Goal: among 11 crystals of space group P3m1 that contain nitrogen, find one with a band gap of 1.8 eV, within 0.2 eV. Band gap is calculated one candidate at a time with GLLB-SC in GPAW 26.7.0. The crystal structures used here had been relaxed with PBE. Mean atomic mass is already known for all candidates:

| candidate | mean atomic mass (u) |
|---|---|
| Y2Al3BN6 | 29 |
| ZnSiN2 | 30 |
| GaInN2 | 53 |
| ScGaIn2N4 | 50 |
| MgGeN2 | 31 |
| YAl5N6 | 26 |
| Al5BN6 | 19 |
| Al5GaN6 | 24 |
| AlGa2N3 | 35 |
| Y3Al2BN6 | 35 |
| Al4InBN6 | 26 |

Earlier results on crystals of space group P3m1 that contain nitrogen show a trend: where mean atomic mass is higher, band gap is mostly smaller. Candidates are chosen with this in mind.

Starting with YAl5N6, the band gap comes out as 4.3 eV.

Result too high. Next candidate AlGa2N3, mean atomic mass 35 u, higher than before. Result 3.6 eV.

The result is above target, so ScGaIn2N4, with a higher mean atomic mass of 50 u, is next. It gives 1.7 eV.

This crystal meets the target within tolerance. The search stops here.